**BN (P6_3/mmc): strain along [11-20] under uniaxial stress required for a given minimum direct gap**

This report covers a search for the strain along [11-20] under uniaxial stress that gives BN (P6_3/mmc) a minimum direct gap of 3.56 eV within 0.01 eV, based on rev-vdW-DF2 calculations in VASP 6.6.1. Runs can only be made at the following settings: -2, -1, 0, +1 and +2 %.

Starting at 0 %, the result is 3.52 eV. Below target. A run at -1 % is added to determine the direction and returns 3.54 eV. The last two runs, joined by a straight line, point to roughly -2.0 %. Run at -2 %: 3.56 eV. That meets the target of 3.56 eV within the set tolerance, so no further runs are needed.